A refractive index at 589 nm with excitons of 2.44, within 0.03, is sought among 12 crystals that contain oxygen. Candidates are calculated one after another with HSE06+BSE in VASP. Before the calculations, all structures were relaxed with HSE06.

The mean atomic mass of each candidate is already known. It is listed below.

```
candidate         mean atomic mass (u)
ScAlGa2O6 (C2/m)                  30.7
KLi7O4 (P-43m)                    12.6
ScVO4 (I4_1/amd)                  26.6
SrZrO3 (I4/mcm)                   45.4
CaZrO3 (I4/mcm)                   35.9
SiGeO4 (I-4)                      27.5
MgO (wurtzite)                    20.2
SnSiO4 (I-4)                      35.1
Ba2TaBiO6 (R-3)                   76.1
ZrTiZn2O6 (R3)                    36.6
MgZr2O5 (Cmcm)                    35.8
HfTiO4 (I4_1md)                   48.4
```

For crystals that contain oxygen, earlier results link a higher mean atomic mass with a higher refractive index at 589 nm with excitons in most cases. The choice of the next candidate followed this rule. KLi7O4 is calculated first. Its refractive index at 589 nm with excitons comes out as 1.82. This lies below the target. A higher mean atomic mass is needed. HfTiO4 has 48.4 u and gives 2.39. The result is below the target. So the next candidate has a higher mean atomic mass: Ba2TaBiO6, at 76.1 u. It gives 2.45. Ba2TaBiO6 meets the target with 2.45. The search took three runs.